We looked for the share of Ni replaced by Cu at which the Debye temperature of Ni (fcc) comes to 374.3 K, allowing a tolerance of 7.0 K. Each run used PET-OMat-S in UPET. Calculations are available only at the following settings: 0, 25, 50, 75 and 100 %.

The search begins at 25 %, which gives 442.3 K. The value is above the target. With only one point the direction is not yet known, so we tried 50 % next and got 407.6 K. From the last two runs, a linear estimate places the target at about 74 %. At 75 %, the closest available setting, the result is 377.6 K. This is within the tolerance of the target, so the search stops here after three runs.